Setting the mean nearest-neighbour distance of GaInN2 (R3m) by variation of strain along [0001] under uniaxial stress

Calculations (PBEsol, Quantum ESPRESSO 7.5) are used to find at which strain along [0001] under uniaxial stress the mean nearest-neighbour distance of GaInN2 (R3m) equals 2.0053 Å, to within 0.0010 Å. Only the settings 0, +1.2, +2.4 and +3.6 % are available for calculation.

A first run at 0 % gives 1.9921 Å.

Because stretching a crystal usually moves its atoms apart, and the value obtained so far is too low, the search was moved to +1.2 %. This run gave 1.9982 Å.

The last two runs, joined by a straight line, put the target near +2.6 %. At +2.4 %, the nearest available setting, 2.0050 Å is obtained.

This meets the target of 2.0053 Å within the tolerance. No further runs were made.

The runs described above are tabulated below in order of execution.

| strain (%) | mean nearest-neighbour distance (Å) |
|---|---|
| 0 | 1.9921 |
| 1.2 | 1.9982 |
| 2.4 | 2.0050 |